Which of 8 crystals that contain antimony has a transverse speed of sound of 2.891 km/s, within 0.050 km/s? We calculate the transverse speed of sound one candidate at a time with PBEsol in GPAW.

Below is the volume per atom of each candidate, as found in earlier calculations.

```
candidate,volume per atom (Å³)
ScPdSb (half-Heusler),20.7
YSb (rock salt),28.5
Al4Sb3P (P-43m),26.7
In3AuSb2Te2 (P-4m2),33.4
Al4SbAs3 (P-43m),24.4
ZnCdSn2Sb4 (I-4),32.3
AlIn3Sb4 (P3m1),33.0
Al4SbAsP2 (Pmm2),23.0
```

Among crystals that contain antimony, a larger volume per atom has mostly gone with a lower transverse speed of sound in earlier results. We use that to guide the choice.

We start with AlIn3Sb4, which gives a transverse speed of sound of 1.996 km/s. Below the target. Al4Sb3P has a smaller volume per atom, 26.7 Å³, and gives 2.862 km/s. So this is the one, and no further candidates need checking.